The task is to find the biaxial strain in the (001) plane at which Cr2WMoN4 (Pmm2) has a maximum atomic spin moment of 0.79 μB, within 0.03 μB. Each trial is a PBEsol calculation in VASP 6.6.1. Only the settings -1.5, -0.75, 0, +0.75 and +1.5 % can be computed. Intermediate values are not available.

We begin at -1.5 % and obtain 0.71 μB. With the first run made at a limit of the range and its value too low, settings on only one side are left for consideration. 0 % is selected next. The result is 0.94 μB. The straight line through the last pair of points crosses the target at about -0.98 %, so the next run is at -0.75 %, the nearest setting. It yields 0.80 μB. We are within the tolerance, so the search is complete.